This search looks for the biaxial strain in the (100) plane giving NbPd3 (I4/mmm) an in-plane stress of -7.6 GPa, with a tolerance of 0.7 GPa. Each run is a PBEsol calculation in GPAW. Only -2.4, -1.2, +1.2 and +2.4 % are on offer as run settings.

Starting at +2.4 %, the result is 5.4 GPa. Current result too high. Physically, more stretching needs more tensile stress. That points towards +1.2 %, which returns 3.0 GPa. Right direction, too short a step. Moving on to -2.4 % gives -7.6 GPa. That is within the tolerance of the target, so the search stops here after three runs.